Which of these 13 crystals that contain yttrium reaches a formation energy of -2.54 eV/atom, within 0.09 eV/atom? We find out by running PBE+D3(BJ) in the unnamed plane-wave code on one candidate after another. Each candidate's mean atomic mass is known in advance, and the table lists it.

```
candidate          mean atomic mass (u)
YTaTe2Se2 (P-6m2)                113.83
KYI2F2 (R3m)                      69.97
YAgI2F2 (R3m)                     81.43
Y2Bi2PCl (P3m1)                  110.37
YCl3 (C2/m)                       48.81
LiYI2F2 (R3m)                     64.61
LaYGeI2 (P2/m)                   110.85
Y2Bi2NCl (P3m1)                  107.54
LaYI2O2 (Imma)                    85.60
Y2Bi2AsCl (P3m1)                 117.69
LaY3I4O4 (I4mm)                   81.44
YGaN2 (P-4m2)                     46.66
LaY3Ge2I4 (Pm)                   105.85
```

Earlier results give a guide for crystals that contain yttrium: when the mean atomic mass is higher, the formation energy is mostly higher as well.

First up is YTaTe2Se2, with a formation energy of -0.72 eV/atom. Since the result is above the target, we pick KYI2F2, with a lower mean atomic mass of 69.97 u. Result: -2.53 eV/atom. So this is the crystal we wanted, and the search ends here.